### Determination of the biaxial strain in the (001) plane yielding a specified density for CoF2 (P4_2/mnm)

Calculations with r2SCAN in VASP were used to find the biaxial strain in the (001) plane at which CoF2 (P4_2/mnm) attains a density of 4.657 g/cm³, within 0.010 g/cm³. The settings available for the runs are limited to -3.6, -2.4, -1.2 and 0 %.

Initially, a value of 4.781 g/cm³ was obtained at -2.4 %. The result up to this point was too high. This, together with the fact that stretching a crystal usually lowers its density, led to 0 % being calculated next, and 4.657 g/cm³ was obtained. This lies within the tolerance, and the search was ended after two runs.